### Target elastic constant C33: a search among crystals that contain zirconium

Target: an elastic constant C33 of 346.98 GPa, within 20.00 GPa, among 15 crystals that contain zirconium. Candidates are calculated sequentially with PET-OMat-S in UPET 0.3.1. Values of mean nearest-neighbour distance from earlier calculations are available for all candidates:

```json
[
  {"candidate": "ZrCrCN", "structure": "P4/mmm", "mean nearest-neighbour distance (Å)": 2.1721},
  {"candidate": "ZrInNiAu", "structure": "P4mm", "mean nearest-neighbour distance (Å)": 2.8159},
  {"candidate": "ZrHfV2H8", "structure": "R-3m", "mean nearest-neighbour distance (Å)": 1.8830},
  {"candidate": "ZrTi4V2N7", "structure": "R3m", "mean nearest-neighbour distance (Å)": 2.1213},
  {"candidate": "ZrTaAlC", "structure": "P-3m1", "mean nearest-neighbour distance (Å)": 2.3967},
  {"candidate": "ZrTi4N5", "structure": "I4/m", "mean nearest-neighbour distance (Å)": 2.1014},
  {"candidate": "ZrTi3Nb2N6", "structure": "P3m1", "mean nearest-neighbour distance (Å)": 2.1665},
  {"candidate": "Zr2TaP3", "structure": "I4/mmm", "mean nearest-neighbour distance (Å)": 2.5738},
  {"candidate": "ZrTi2Cr2N5", "structure": "R3m", "mean nearest-neighbour distance (Å)": 2.1128},
  {"candidate": "ScZrMnCo", "structure": "P4mm", "mean nearest-neighbour distance (Å)": 2.7340},
  {"candidate": "ZrNb5CN5", "structure": "P3m1", "mean nearest-neighbour distance (Å)": 2.2227},
  {"candidate": "ZrSnSe4", "structure": "P-4m2", "mean nearest-neighbour distance (Å)": 2.6963},
  {"candidate": "Zr2InTe3", "structure": "P-3m1", "mean nearest-neighbour distance (Å)": 3.0019},
  {"candidate": "ZrWSe4", "structure": "P4/mmm", "mean nearest-neighbour distance (Å)": 2.7577},
  {"candidate": "ZrCo6Si2Ge4", "structure": "P-6m2", "mean nearest-neighbour distance (Å)": 2.4190}
]
```

Among crystals that contain zirconium, a larger mean nearest-neighbour distance has mostly gone with a lower elastic constant C33 in earlier results. The search uses this to decide which candidate to try.

1. For the first candidate, ZrNb5CN5, the result is 563.31 GPa.
2. Since the value is too high, ZrSnSe4 is tried next because of its larger mean nearest-neighbour distance of 2.6963 Å. Its result is 60.62 GPa.
3. The last two results, joined by a straight line, indicate a mean nearest-neighbour distance of around 2.4265 Å. The closest candidate still available is ZrCo6Si2Ge4 (2.4190 Å). Its result is 447.18 GPa.
4. A linear estimate from the last two results suggests a mean nearest-neighbour distance of roughly 2.4909 Å. The nearest remaining candidate is Zr2TaP3, at 2.5738 Å, which yields 348.87 GPa.

With this result inside the tolerance, the crystal sought has been found.